**Locating a wanted band gap among crystals of space group I-4**

To find a band gap of 2.766 eV, within 0.100 eV, among 12 crystals of space group I-4, we evaluate the candidates one at a time with LDA in GPAW.

The following table gives the known mean atomic mass of all candidates.

| candidate | mean atomic mass (u) |
|---|---|
| TiSi5N8 | 21.5 |
| LiGa2AgSe4 | 71.3 |
| LiIn2AgSe4 | 82.5 |
| LiAl2AgSe4 | 60.6 |
| ZnGa2S4 | 47.6 |
| ZnGa2Se4 | 74.4 |
| MgGePb2N4 | 70.9 |
| YTaGe2O8 | 45.3 |
| Zr2HfGeO8 | 46.8 |
| GaFeAg2Te4 | 106.5 |
| HfGe5N8 | 46.7 |
| MgBeSi2As4 | 48.6 |

Among crystals of space group I-4, a higher mean atomic mass mostly goes with a smaller band gap, as earlier results show. The search uses this to pick candidates. The search starts with MgGePb2N4, whose band gap comes out at 0.000 eV. The value lies below the target, and TiSi5N8, with a lower mean atomic mass of 21.5 u, comes next. The calculation yields 2.729 eV. This matches the target of 2.766 eV, and the search stops after two runs.